The question here is at which thickness of a film with (001) faces the mean nearest-neighbour distance of LiNbO3 (C2/c) reaches 1.862 Å, within 0.002 Å. I answered it with PBEsol calculations in Quantum ESPRESSO 7.5. I could run the calculations only at the following settings: 4.9, 9.8, 14.7 and 19.6 Å.

The first run, at 19.6 Å, gave 1.901 Å. Since the first result, taken at the outermost setting, was too high, only one direction was left to explore. The next run used 9.8 Å and returned 1.861 Å. This is within the tolerance, so the search ended there after two runs.